**Strain along [001] under uniaxial stress as a control on the transverse strain of MnNi2Ge (Heusler)**

I sought the strain along [001] under uniaxial stress at which the transverse strain of MnNi2Ge (Heusler) comes to -0.791 % with a tolerance of 0.200 %, running PET-OMat-S calculations in UPET at several settings. The available data are limited to the settings -3, -1.5, +1.5 and +3 %.

A first calculation at +3 % yields -1.501 %.

The search has so far produced a value that is too low. As a crystal that is stretched in one direction usually shrinks across it, the setting to try next is +1.5 %. Its result is -0.760 %.

That is close enough to -0.791 %, and the search is complete.